ScGaO3 (P6_3/mmc): setting the minimum direct gap by biaxial strain in the (11-20) plane

Using the unnamed code with PBEsol, runs for ScGaO3 (P6_3/mmc) at different values of biaxial strain in the (11-20) plane are made until the minimum direct gap comes within 0.020 eV of 2.730 eV. Of all possible settings, only -2.4, -1.2, 0, +1.2 and +2.4 % can be used in a run.

First run at -1.2 %: 3.137 eV. The value lies above the target. Since one run cannot tell which direction helps, a second is made at -2.4 %, with 3.240 eV.

A straight line through the last two runs reaches the target near +3.5 %. The nearest available setting is +2.4 %, which gives 2.743 eV. This meets the tolerance. Search finished.